### Solving for the pressure at which K2InAuI6 (P4/mmm) reaches a target volume per atom

Task: find the pressure that brings the volume per atom of K2InAuI6 (P4/mmm) to 36.3 Å³. The result may deviate by 0.4 Å³. We compute with PBE in VASP 6.6.1. The search is limited to the settings 0, 2, 4 and 6 GPa.

The search begins at 0 GPa. This gives 42.1 Å³. The value so far is too high. We know that pressure lowers the volume per atom. The next setting is therefore 4 GPa. It gives 36.6 Å³. The result is close enough to 36.3 Å³. No further run is needed.